Tuning the maximum zone-centre phonon frequency without LO shift of SrNbO3 (cubic perovskite) through the strain along [110] under uniaxial stress

To find the strain along [110] under uniaxial stress at which SrNbO3 (cubic perovskite) attains a maximum zone-centre phonon frequency without LO shift of 617 cm⁻¹, within 1 cm⁻¹, we performed a series of PET-OMAD-S calculations with UPET 0.3.1. Since runs are possible only at -1.5, -1, -0.5 and 0 %, the answer is restricted to these values.

The search started from 0 %, which gives a value of 612 cm⁻¹.
With the first run at the edge of the range giving too low a value, the search could continue in one direction only, and the run at -1 % then gave 622 cm⁻¹.
From a linear estimate through the previous two runs, the target should lie at about -0.50 %. The closest setting that can be used is -0.5 %, and it gives 617 cm⁻¹.
This is close enough to the target of 617 cm⁻¹ to fall within the tolerance, which ended the search.